# Screening crystals of space group P-43m that contain arsenic for a target lattice parameter a

This search covers 10 crystals of space group P-43m that contain arsenic. The aim is a lattice parameter a of 5.204 Å, with a tolerance of 0.050 Å, and the lattice parameter a is computed with PBE in VASP 6.6.1 for one candidate at a time.

For each candidate we already know the mean atomic mass, as shown below.

| candidate | mean atomic mass (u) |
|---|---|
| AlB3As4 | 44.89 |
| GaIn3As4 | 89.23 |
| AlAs4 | 65.33 |
| SiAs5 | 67.12 |
| Ga4Sb3As | 89.89 |
| B3As4 | 47.45 |
| InB3As4 | 55.87 |
| Al3InAs4 | 61.93 |
| In3BAs4 | 81.87 |
| GaB3As4 | 50.23 |

We let earlier results guide the search. For crystals of space group P-43m that contain arsenic, those with a higher mean atomic mass have mostly shown a larger lattice parameter a.

The first candidate is B3As4, and its lattice parameter a comes out as 4.781 Å.

Since the value is too low, we picked Al3InAs4, which has a higher mean atomic mass of 61.93 u. The result is 5.839 Å.

A straight line through the last two results puts the target at a mean atomic mass of about 53.24 u. Of the remaining candidates, InB3As4 (55.87 u) comes nearest, and it gives 5.193 Å.

This crystal is the one we were looking for, so the search stops here.